The search covers 15 films with (010) faces that contain oxygen, looking for one with an electron affinity of 4.42 eV, within 0.20 eV. Each candidate is calculated separately with HSE06@PBE in GPAW. Before these calculations, the crystal structures were relaxed with PBE.

From earlier calculations, the band gap of each candidate is already known:

| candidate | crystal structure | film | band gap (eV) |
|---|---|---|---|
| ZrHf3O8(010) | Cmmm | 10.4 Å | 4.6 |
| HfGeO4(010) | Cmmm | 10.0 Å | 2.5 |
| LaBO3(010) | P2_1/m | 7.7 Å | 6.1 |
| TaNbO5(010) | P2_1/m | 5.8 Å | 4.3 |
| PbCO3(010) | Pnma | 7.9 Å | 5.3 |
| SiGeN2O(010) | Cc | 8.5 Å | 3.6 |
| Ag2O3(010) | Fdd2 | 13.0 Å | 1.2 |
| ZrHfO4(010) | Pmmn | 3.6 Å | 5.5 |
| Cd2SnO4(010) | Pbam | 15.2 Å | 1.7 |
| MgSn2O3(010) | P2_1/m | 8.0 Å | 2.4 |
| MgZn3O4(010) | Cm | 4.9 Å | 3.6 |
| NbBiO4(010) | P2/c | 17.2 Å | 3.9 |
| MgZnO2(010) | Pmc2_1 | 5.7 Å | 4.1 |
| ZrHfSeO3(010) | – | 10 Å, Se at the surface | 3.1 |
| Si3GeO8(010) | Cmmm | 9.1 Å | 4.0 |

A pattern from earlier results for films with (010) faces that contain oxygen helps here: those whose band gap is larger mostly have an electron affinity that is smaller. First up is MgSn2O3(010), which gives 2.95 eV. The value is below the target, so the next choice is Ag2O3(010), with a smaller band gap of 1.2 eV, and it gives 6.68 eV. A straight-line estimate from the last two runs calls for a band gap of around 1.9 eV. Next comes Cd2SnO4(010), the nearest remaining candidate at 1.7 eV, which gives 5.38 eV. Across three runs, the results and the guiding rule narrowed the likely band gap of the wanted crystal to between 1.7 eV and 2.4 eV. Yet the list of untried candidates holds none in that range. The search therefore closes with Cd2SnO4(010) as the closest result, at 5.38 eV.